## Determination of the biaxial strain in the (001) plane that sets the volume per atom of W5Se4S6 (Cm)

Question: at which biaxial strain in the (001) plane does the volume per atom of W5Se4S6 (Cm) reach 18.65 Å³, within 0.03 Å³? Calculations with r2SCAN+D3(BJ) in VASP 6.6.1 are used to answer it. Only the settings -2.4, -1.6, -0.8 and 0 % are accessible to the calculations.

The search starts at 0 %, which gives 19.02 Å³.
So far the result is too high. It is known that stretching a crystal usually gives it more volume. The next setting is therefore -0.8 %, and it yields 18.84 Å³.
Fitting a straight line to the last two results puts the target near -1.64 %. The run is made at -1.6 %, the nearest available setting, and gives 18.64 Å³.
That lies within the tolerance, so no further run is needed. Total: three runs.

All runs are collected in the following table in chronological order.

```
strain (%)  volume per atom (Å³)
0                          19.02
-0.8                       18.84
-1.6                       18.64
```